Calculations with PBEsol in the unnamed code seek the strain along [100] under uniaxial stress at which the mean nearest-neighbour distance of TiO2 (I4_1/amd) equals 1.9242 Å, within 0.0010 Å. Runs can be made at -0.75, 0, +0.75 and +1.5 % only.

A first calculation at +0.75 % yields 1.9301 Å. The last result was too high. In general, stretching a crystal usually moves its atoms apart. This led to 0 % as the next setting, with a result of 1.9280 Å. The last two runs define a straight line. It meets the target at about -1.36 %. The next run is at -0.75 %, the nearest setting. The result is 1.9220 Å. The search found no setting within the tolerance. The target of 1.9242 Å falls between the results for -0.75 % and 0 %. No setting lies between these two. The best result is that for -0.75 %, 1.9220 Å. A linear estimate puts the target at about -0.48 %.